I search 12 crystals of space group P-3m1 that contain selenium for a volume per atom of 27.80 Å³ ± 0.40 Å³, calculating one candidate after another with vdW-DF-C09 in SIESTA. Each candidate's mean atomic mass is known in advance. The table gives it.

| candidate | mean atomic mass (u) |
|---|---|
| Pb3Te2Se | 159 |
| ZrSnSe4 | 88 |
| Al2Se3 | 58 |
| Ga2Se3 | 75 |
| Ge5Se6S4 | 64 |
| In2Se3 | 93 |
| BiSe | 144 |
| Ga2Ge2Se5 | 76 |
| MgPb2TeSe2 | 121 |
| LiMo3Se6 | 77 |
| Sb2Se3 | 96 |
| PtSeS | 102 |

Earlier results for crystals of space group P-3m1 that contain selenium show that those with a higher mean atomic mass mostly have a larger volume per atom. I use this to guide the choice. Starting with Ga2Ge2Se5, I obtain 22.02 Å³. Below the target, so the next candidate should have a higher mean atomic mass. MgPb2TeSe2, at 121 u, gives 27.94 Å³. This is the crystal I was looking for, so the search ends here.